### A target density among crystals that contain molybdenum

This section describes a search over 15 crystals that contain molybdenum. The target is a density of 6.668 g/cm³, with a tolerance of 0.100 g/cm³, and each density is computed with PBE+D3(BJ) in VASP, one candidate at a time.

The mean atomic mass is known beforehand for all candidates and is given in the following table.

\begin{tabular}{lrr}
\hline
candidate & structure & mean atomic mass (u) \\
\hline
TiWMo2S8 & Pm & 57 \\
MoSnSe2S2 & P-6m2 & 73 \\
CdMoTeO6 & P-42\_1m & 48 \\
Mo2TeSe3 & P-6m2 & 93 \\
Mo3SnSe8 & Imm2 & 87 \\
WMoSn2S8 & Pmm2 & 64 \\
NbWMo2S8 & Imm2 & 60 \\
WMo2Se4S2 & Cm & 84 \\
TaMoTeSe3 & P3m1 & 107 \\
W3MoTeSe7 & Pm & 111 \\
W3MoS8 & Imm2 & 75 \\
WMoTeS3 & P3m1 & 84 \\
LiMo3S6 & P-3m1 & 49 \\
WMo2SnSe8 & P-6m2 & 94 \\
Mo4TeSe4S3 & Cm & 77 \\
\hline
\end{tabular}

In crystals that contain molybdenum, as earlier results show, the density is mostly higher when the mean atomic mass is higher. This served as our guide in the search.

We start with Mo3SnSe8, which gives 6.775 g/cm³. Since the value is too high, the next choice is WMo2Se4S2, with a lower mean atomic mass of 84 u. Its result is 7.358 g/cm³. Here the result for WMo2Se4S2 went against the trend in mean atomic mass, moving away from the target. We take this into account and continue. To bring the value down, we take MoSnSe2S2, which has a lower mean atomic mass (73 u). This gives 5.837 g/cm³. The next candidate is chosen with a straight line through the last two results, which meets the target at a mean atomic mass of about 79 u. This is closest to Mo4TeSe4S3 (77 u), which gives 6.603 g/cm³. Since this crystal meets the target, we stop here.